This search runs through 10 crystals of two elements, one calculation at a time, until one has a mean nearest-neighbour distance of 1.979 Å, within 0.030 Å. All calculations use SevenNet-l3i5 in SevenNet. The mean atomic mass needs no new calculation, since it is known for every candidate. Here it is.

| candidate | structure | mean atomic mass (u) |
|---|---|---|
| TaB | rock salt | 95.9 |
| CoPd | P4/mmm | 82.7 |
| BaB6 | Pm-3m | 28.9 |
| Zn3P2 | Pn-3m | 51.6 |
| V2N | I4_1/amd | 38.6 |
| Sb2O5 | I4/mmm | 46.2 |
| ZrRu | CsCl type | 96.1 |
| Gd2O3 | C2/m | 72.5 |
| ScN | P6_3/mmc | 29.5 |
| Ga2Ru | P4/mmm | 80.2 |

The choice of candidates is guided by what earlier results show for crystals of two elements: a higher mean atomic mass usually comes with a larger mean nearest-neighbour distance.

We start with CoPd. Its mean nearest-neighbour distance is 2.665 Å.

Too high, so we move to a lower mean atomic mass. The choice is BaB6, whose mean atomic mass is 28.9 u, and its result is 1.953 Å.

With this, the target of 1.979 Å is met within the tolerance, and the search among the crystals is over.